Using PBE in GPAW, I went through 11 films with (11-20) faces that contain sulfur one at a time to find one with an ionisation energy of 5.17 eV, allowing 0.04 eV.

The table below lists the mean nearest-neighbour distance of each candidate, taken from earlier calculations.

```
candidate         crystal structure    film  mean nearest-neighbour distance (Å)
BaAg2S2(11-20)                P-3m1   6.6 Å                                2.658
ZnCdSeS(11-20)                 P3m1   6.1 Å                                2.406
ZnHg2SeS2(11-20)               P3m1   8.3 Å                                2.449
Hg2SeS(11-20)                  P3m1   6.5 Å                                2.557
CdZnS2(11-20)                   R3m   6.0 Å                                2.354
LiNbS3(11-20)                   R3c  12.6 Å                                2.338
ZnCd2S3(11-20)                 P3m1   4.1 Å                                2.374
Cd2SeS(11-20)                  R-3m   8.0 Å                                2.587
Ga2CS(11-20)                    R3m   3.5 Å                                2.037
KYS2(11-20)                    R-3m   4.0 Å                                2.738
CdS(11-20)                 wurtzite   8.4 Å                                2.497
```

Earlier results for films with (11-20) faces that contain sulfur showed that those with a larger mean nearest-neighbour distance mostly had a lower ionisation energy, so I used that to guide the choice.

The search began with BaAg2S2(11-20), for which I got 4.01 eV. That was too low, so I took a crystal with a smaller mean nearest-neighbour distance next: LiNbS3(11-20), with a mean nearest-neighbour distance of 2.338 Å. It gave 6.09 eV. The last two points, on a straight line, pointed to a mean nearest-neighbour distance of about 2.480 Å. Among the remaining crystals, CdS(11-20) with 2.497 Å was closest. It gave 6.13 eV. The step to CdS(11-20) led away from the target, against expectation, so the mean nearest-neighbour distance did not tell the whole story. The search continued. Since the value was too high, I went for Cd2SeS(11-20), with a larger mean nearest-neighbour distance of 2.587 Å. It came out at 5.18 eV. That was within the tolerance of the target, so this crystal was the one I was looking for.